**Finding the pressure that gives ZrHf3O8 (Cmmm) a chosen density**

The task here is to find the pressure at which the density of ZrHf3O8 (Cmmm) comes to 9.99 g/cm³, within 0.01 g/cm³. We answer it by calculation with r2SCAN in VASP. Calculations are available only at the following settings: 0, 2.5, 5 and 7.5 GPa.

We begin at 0 GPa and obtain 9.74 g/cm³. It helps here to recall that pressure raises the density. The value obtained so far is too low, so the next run uses 5 GPa, on the side this indicates, and yields 9.92 g/cm³. Drawing a straight line through the last two results, we expect the target at about 6.9 GPa. The closest setting we can use is 7.5 GPa. It gives 10.00 g/cm³. The target of 9.99 g/cm³ is thus met within the tolerance, and the search ends.